Problem: find one of 10 crystals that contain arsenic with a minimum direct gap of 0.4 eV, allowing 0.1 eV. Calculations use r2SCAN+rVV10 in VASP, one candidate at a time.

The volume per atom of each candidate is known from earlier calculations and is listed below.

| candidate | volume per atom (Å³) |
|---|---|
| Al2GaAs2P (P3m1) | 21.860 |
| MoAsBr (R3m) | 20.684 |
| Al3SbAs2 (P3m1) | 24.834 |
| BiAsTe2S (R3m) | 28.622 |
| Al4As3P (Pc) | 22.114 |
| Ge2As2Te5 (P-3m1) | 27.491 |
| Al2AsP (P-4m2) | 21.518 |
| In3AsP2 (P3m1) | 26.341 |
| BAs (P-6m2) | 18.568 |
| Al3AsP2 (P3m1) | 21.141 |

The choice is guided by a trend seen in earlier results for crystals that contain arsenic: a larger volume per atom mostly comes with a smaller minimum direct gap.

We begin with BAs and obtain 0.9 eV. The value exceeds the target, so the choice moves to a larger volume per atom. Al3AsP2 (21.141 Å³) gives 2.9 eV. This departs from the rule of thumb, since the result for Al3AsP2 moved away from the target. The volume per atom is not all that counts. The search continues. Since we are above the target, we move to a larger volume per atom. BiAsTe2S, at 28.622 Å³, gives 0.5 eV. Since this agrees with the target 0.4 eV, the crystal sought has been found.